At which share of In replaced by Ga does InCuSeS (P3m1) have a volume per atom of 20.3 Å³? A deviation of up to 0.1 Å³ is accepted. The search uses PBEsol calculations run in VASP. No runs can be made at settings other than 0, 33.3, 66.7 and 100 %.

At 0 %, the first run gives 22.6 Å³. The first run used a setting at one end of the range. Its result was too high. Only settings on one side now remain. The next run uses 33.3 %. It gives 21.8 Å³. Drawing a straight line through the last two runs puts the target at about 96 %. The run is made at 100 %, as close as possible. It gives 20.3 Å³. The target of 20.3 Å³ is met within the tolerance. The search stops here.